Crystals of two elements: screening by density

The aim is to find which of 12 crystals of two elements has a density of 4.6 g/cm³, within 0.5 g/cm³. The density is calculated for one candidate at a time with SevenNet-l3i5 in SevenNet 0.13.0. The mean atomic mass of each candidate is already known and is listed below.

| candidate | structure | mean atomic mass (u) |
|---|---|---|
| Al4Ag | P-6m2 | 43.16 |
| LiIr | WC type | 99.58 |
| SiO2 | C2 | 20.03 |
| NdPt5 | P6/mmm | 186.61 |
| SiO2 | P6_522 | 20.03 |
| Ag2Pt | I4/mmm | 136.94 |
| HoBi | rock salt | 186.95 |
| BaAu5 | P6/mmm | 187.03 |
| Si9C | I-4m2 | 26.48 |
| Co6Cu | Cmcm | 59.59 |
| VNi2 | Immm | 56.11 |
| W3Mo2 | Fmmm | 148.68 |

Previous results for crystals of two elements show mean atomic mass and density rising together in most cases, those with a higher mean atomic mass having a higher density. This was used to direct the search.

The first candidate is Ag2Pt, with a calculated density of 13.2 g/cm³. This result is too high, so a crystal with a lower mean atomic mass is taken next: Si9C, with 26.48 u. It gives 2.4 g/cm³. The straight line through the two latest results indicates a mean atomic mass of about 48.98 u. Among those left, Al4Ag, at 43.16 u, is nearest. It yields 4.3 g/cm³. Its value lies within the tolerance, and it is thus the crystal sought.